The following runs, performed with PBEsol+DMFT in w2dynamics 1.1.5 on the bands of Quantum ESPRESSO 7.5, seek the strain along [0001] under uniaxial stress that brings the band gap of NiO2 (CdI2 type) to 1.18 eV, with a tolerance of 0.01 eV. The crystal structures had been relaxed with HSE06+D3 before these calculations were performed. DMFT describes the paramagnet at 600 K. Calculations are available only at the following settings: -3, -1.5, 0, +1.5 and +3 %.

A first calculation at 0 % returns 1.15 eV.

The result lies below the target. To establish the direction of the trend, a second run is performed at +3 %, with the result 1.21 eV.

A linear estimate based on the last two results places the target near +1.5 %. The closest setting that can be used is +1.5 %, and it yields 1.18 eV.

The deviation from the target is within the tolerance, and the search stops here.